Question: which share of Sb replaced by As brings the lattice parameter a of In4Sb3P (Pmm2) to 4.3512 Å, within 0.0100 Å? We use PBE calculations in SIESTA 5.4.2 to find out. You can run the calculation at 0, 33.3, 66.7 and 100 %, but at no other setting.

At 66.7 %, the first run gives 4.4240 Å. The result is above the target. To find the direction, we run at 33.3 %. This gives 4.5019 Å.

A straight line through the last two runs reaches the target at about 98 %. The nearest available setting is 100 %. It gives 4.3522 Å. The result is within the tolerance. The search is done.